Target: a mean nearest-neighbour distance of 2.4335 Å for YZr3HfAlN2 (P3m1), within 0.0030 Å. Parameter: pressure. Method: PBEsol in VASP. Only the settings 0, 5, 10 and 15 GPa can be run.

At 0 GPa, the calculated value is 2.4560 Å. Given that the present value is too high and that pressure usually brings the atoms closer together, the appropriate next setting is 5 GPa. It gives 2.4335 Å. This is within the tolerance, and the search ends.